We want to find the pressure at which Pt2Si (I4/mmm) has an electron mean free path at 300 K of 36.9 nm, give or take 0.2 nm. The runs use PBEsol in the unnamed code. You can choose from 0, 2, 4, 6 and 8 GPa. Other settings cannot be run.

At 0 GPa, the first calculation comes out at 35.9 nm. With the first run at the end of the range already too low, every remaining candidate lies on one side. The workflow picks 2 GPa and obtains 36.8 nm. The result falls within the tolerance, which completes the search.